## Using biaxial strain in the (0001) plane to adjust the strain normal to the plane of Cu6TeSe5 (P3m1)

The goal is a strain normal to the plane of 0.6 % for Cu6TeSe5 (P3m1), with a tolerance of 0.1 %. We vary the biaxial strain in the (0001) plane and calculate each case with PBE in VASP. The choice is restricted. Runs are possible at -2, -1, +1 and +2 %, and not at values in between.

The first run, at +1 %, gives -0.5 %. Here the result is too low. Since a crystal that is stretched in a plane usually gets thinner across it, we can tell where to look rather than guess. The next run uses -2 %, and it yields 1.2 %.

From the last two points, a straight line predicts the target at roughly -0.9 %. At -1 %, the nearest available setting, we get 0.6 %. This is within the tolerance of the target, so the search ends after three runs.